Among 8 crystals of space group R-3, we look for a refractive index at 589 nm of 2.00 within 0.04, computing each candidate with HSE06 in VASP. Before the search starts, we list the minimum direct gap of each candidate from earlier calculations.

```
candidate  minimum direct gap (eV)
VAgO3                          2.9
Ba2BiSbO6                      4.0
MgSiO3                         8.3
La2ScAlO6                      6.2
VCuO3                          1.8
VAuO3                          1.6
LiVO3                          4.2
La2AlGaO6                      6.0
```

Among crystals of space group R-3, a larger minimum direct gap has mostly gone together with a lower refractive index at 589 nm in earlier results, and the search makes use of this.

We begin with LiVO3 and find 2.29. This is too high, so we take a crystal with a larger minimum direct gap next: La2AlGaO6, whose minimum direct gap is 6.0 eV. It gives 2.00. The result lies within the tolerance. We take this crystal as the answer and end the search.